**Setting the lattice parameter a of Pt (fcc) by varying the share of Pt replaced by Ni**

We search for the share of Pt replaced by Ni at which the lattice parameter a of Pt (fcc) equals 3.6466 Å within 0.0200 Å, using PBE in VASP. Runs can only be done at 0, 25, 75 and 100 %. Nothing in between is available.

A first run at 25 % gives a value of 3.8757 Å. This is too high, and a single run does not show which way to go. A second run at 0 % gives 3.9678 Å. Moving in the opposite direction, to 100 %, gives 3.5169 Å. A straight line through the two latest runs crosses the target at about 71 %. The run at 75 %, nearest to this, gives 3.6542 Å. The target of 3.6466 Å is met within the tolerance, and the search finishes after four runs.